At which biaxial strain in the (100) plane does the volume per atom of SrHfTiPbO6 (I-4) reach 13.43 Å³, within 0.03 Å³? This is determined by calculations with MACE-MPA-0 in MACE. No settings other than -2, -1, 0, +1 and +2 % were considered in the calculations.

First, a run at 0 % is performed, giving 13.24 Å³. The next run used +1 %, which gave 13.42 Å³. This setting was chosen on the side indicated by physics, since stretching a crystal usually gives it more volume and the preceding value was too low. The deviation from the target is within the tolerance. The search was therefore closed.